This search seeks the biaxial strain in the (001) plane for which Zn2SeS (P-4m2) has a mean nearest-neighbour distance of 2.4081 Å, with a tolerance of 0.0020 Å. Each run is a Stillinger-Weber calculation performed in LAMMPS. Calculations are available only at the following settings: 0, +1, +2 and +3 %.

The initial setting is 0 %. This gives 2.3893 Å.

The result up to this point is too low. Given that stretching a crystal usually moves its atoms apart, the setting +1 % is examined next. It gives 2.3968 Å.

Although the change was in the right direction, the target was not reached. Continuing to +3 % yields 2.4124 Å.

A linear estimate from the last two runs places the target near +2.4 %. The closest setting available is +2 %, which yields 2.4045 Å.

The adjacent settings +2 % and +3 % enclose the target of 2.4081 Å between their results, and no further setting lies between them. Neither result is within the tolerance. The closest result is that of +2 %, 2.4045 Å, and a straight line between the two reaches the target near +2.5 %.